For Sr3Hf2O7 (I4/mmm), the pressure giving a mean nearest-neighbour distance of 2.177 Å within 0.001 Å is searched for, using PET-OMat-S as implemented in UPET. The settings considered here are restricted to 0, 1.5, 3, 4.5 and 6 GPa.

The first run, at 0 GPa, yields 2.199 Å. It is known that pressure usually brings the atoms closer together. With the current value too high, the calculation was therefore repeated at 3 GPa, which yielded 2.183 Å. A straight line through the last two runs reaches the target at about 4.1 GPa. The nearest available setting, 4.5 GPa, gives 2.176 Å. With 2.176 Å at 4.5 GPa, the target is met within the tolerance.